At which number of layers does the band gap of WS2 (P6_3/mmc) come to 1.077 eV, within 0.040 eV? I tried to answer this with LDA (VWN) calculations in FLEUR. The atomic positions and cells had been relaxed with r2SCAN+D3(BJ) before I ran these calculations. Only the following settings could be computed: 1, 2, 3 and 4 layers.

I began with 3 layers, which gives 1.179 eV.

The result is too high, and I do not yet know which way to turn. At 4 layers, I get 1.081 eV. Since this is within the tolerance, there was no need for another run.